### Biaxial strain in the (11-20) plane and the maximum zone-centre phonon frequency without LO shift of MgZn3O4 (P3m1)

This entry tracks a search over biaxial strain in the (11-20) plane for MgZn3O4 (P3m1). The target is a maximum zone-centre phonon frequency without LO shift of 577 cm⁻¹ within 1 cm⁻¹, and each run uses PET-OMat-S in UPET 0.3.1. Only -2.4, -1.2, 0, +1.2 and +2.4 % are available as settings for the runs.

At 0 %, the first calculation returns 574 cm⁻¹.

Below target so far. To find out which way to go, the next run is at +2.4 % and gives 557 cm⁻¹.

That step went the wrong way, so the next run is on the other side, at −1.2 %. It gives 579 cm⁻¹.

No setting meets the tolerance. −1.2 % and 0 % are neighbours and bracket 577 cm⁻¹, yet both miss. The nearer one is −1.2 %, with 579 cm⁻¹. Linear interpolation puts the target at roughly −0.7 %.